To find the strain along [100] under uniaxial stress that brings the volume per atom of TiAl (P4/mmm) to 15.82 Å³ (within 0.02 Å³), I ran a series of revTPSS calculations with VASP 6.6.1. The settings available are -2, -1, 0, +1 and +2 %. No other values can be run.

At 0 % the result is 15.87 Å³. At this point the result is too high. The physics helps here: stretching a crystal usually gives it more volume. So -1 % is the sensible next step, and it returns 15.79 Å³. Neither -1 % nor 0 % is within the tolerance, although the target of 15.82 Å³ sits between their results and no setting lies between them. The closest result belongs to -1 %: 15.79 Å³. A linear estimate places the target at about -0.6 %.